Exercise: at which biaxial strain in the (001) plane does the effective hole mass of CrMoO6 (Amm2) reach 1.55 mₑ, within 0.01 mₑ? We answer this with calculations using r2SCAN in VASP. The structures used here come from an earlier relaxation with PBEsol. A calculation is possible at 0, +1.2, +2.4 and +3.6 %, but at no other setting.

The first run is at 0 %. It gives 1.46 mₑ. Since the first run sits at the end of the range and gives a value that is too low, only one direction is open. We try +2.4 %. This gives 1.51 mₑ. By a linear estimate, the target is reached at about +4.3 %. We take +3.6 %, the nearest setting. The run gives 1.56 mₑ. The target of 1.55 mₑ is reached within the tolerance. The search ends after three runs.